In search of the right pressure: the lattice parameter a of FeCuP (P-62m)

For FeCuP (P-62m), I searched for the pressure that sets its lattice parameter a to 5.929 Å, within 0.003 Å, using MACE-MPA-0 in MACE 0.3.16. Only the following settings could be computed: 0, 2, 4 and 6 GPa.

I began with 6 GPa, which gives 5.871 Å. So far the value was too low. It is well established that pressure usually shortens the lattice parameters, so the next setting to try was 4 GPa, and it gave 5.887 Å.

By a straight line through the last two points, the target should lie around -1.3 GPa. At 0 GPa, the nearest setting, the result is 5.930 Å. Since this is within the tolerance, there was no need for another run.